The task is to find, among 8 films that contain strontium, a crystal whose surface energy is 0.287 J/m² within 0.020 J/m². Each candidate is calculated in turn with PBE, using VASP 6.6.1. For each candidate the mean nearest-neighbour distance has been calculated before, and the values are listed in the table.

| candidate | crystal structure | film | mean nearest-neighbour distance (Å) |
|---|---|---|---|
| SrCuO2(001) | Cmcm | 8.0 Å | 2.04 |
| SrLaI4(001) | C2/c | 9.3 Å | 3.27 |
| SrS(001) | rock salt | 12.1 Å | 2.99 |
| SrPtAs(11-20) | P6_3/mmc | 8.6 Å | 2.67 |
| SrAg2Si2(100) | I4/mmm | 4.4 Å | 2.59 |
| Sr2TiSnO6(100) | I4/m | 8.5 Å | 2.06 |
| SrIn2P2(11-20) | P6_3/mmc | 8.3 Å | 2.63 |
| SrHfO3(100) | I4/mcm | 11.6 Å | 2.13 |

In earlier results for films that contain strontium, those with a larger mean nearest-neighbour distance have mostly had a lower surface energy, so we choose candidates with this in mind.

We begin with SrAg2Si2(100), and its surface energy is found to be 0.910 J/m². Too high, so a larger mean nearest-neighbour distance is wanted. We take SrLaI4(001) (3.27 Å), which yields 0.277 J/m². This is the crystal that meets the target of 0.287 J/m², and we stop after two runs.